Here is how I searched the 9 crystals that contain silicon for one with a linear thermal expansion coefficient at 300 K of 6 ×10⁻⁶/K, to within 1 ×10⁻⁶/K. Each linear thermal expansion coefficient at 300 K was calculated separately with LDA in VASP 6.6.1.

From earlier calculations, the shear modulus of each candidate is already known, as the table below shows.

```
candidate,shear modulus (GPa)
ZrPtSi (half-Heusler),69
HfPtSi (half-Heusler),73
Mg8Si3Ge (Pm-3m),46
NiSi2 (fluorite),54
Mg2Si (antifluorite),48
NiIrSi4 (P4/mmm),55
SiO2 (rutile),221
Mg8SiGe3 (Pm-3m),45
Mg4SiGe (P4/mmm),45
```

For crystals that contain silicon, earlier results show the shear modulus and linear thermal expansion coefficient at 300 K mostly move in opposite directions: where the shear modulus is higher, the linear thermal expansion coefficient at 300 K is mostly smaller. That guided the choice.

1. The search began with SiO2, at 4 ×10⁻⁶/K.
2. The value fell short, so I went on to HfPtSi, whose shear modulus of 73 GPa is lower. It came out at 6 ×10⁻⁶/K.

This is therefore the crystal the search was meant to find, reached after two runs.